In this protocol the pressure is varied until the volume per atom of NaLiTa2S6 (R32), calculated with PET-OMAD-S+D3(BJ) in UPET 0.3.1, matches 16.98 Å³ within 0.10 Å³. Runs are available at 0, 5, 10, 15 and 20 GPa and at no other setting.

Starting at 0 GPa, we obtain 19.17 Å³. As the current result is too high and pressure lowers the volume per atom, the search continues on the side this indicates, with 5 GPa. That run gives 18.13 Å³. Fitting a straight line to the last two results suggests a setting of about 10.5 GPa. The run at 10 GPa, which is closest to this estimate, gives 17.31 Å³. The change moved the value toward the target without reaching it. The next run is therefore made further on, at 15 GPa, and yields 16.64 Å³. The target of 16.98 Å³ is bracketed by the results for 10 GPa and 15 GPa, two neighbouring settings, but both remain outside the tolerance. Of the two, 10 GPa comes closest with 17.31 Å³. Linear interpolation suggests that the target would be met at about 12.5 GPa.